The question addressed here is at which biaxial strain in its plane the band gap of HfSe2 (single layer) reaches 0.58 eV, within 0.01 eV. It is answered by PBE calculations in CP2K. Calculations can be carried out only at -0.8, 0, +0.8 and +1.6 %.

A first calculation at 0 % gives 0.68 eV.

This exceeds the target. To establish which way the value changes, a second run is made at −0.8 %, with the result 0.58 eV. The target, 0.58 eV, is thus reached within the tolerance after two runs.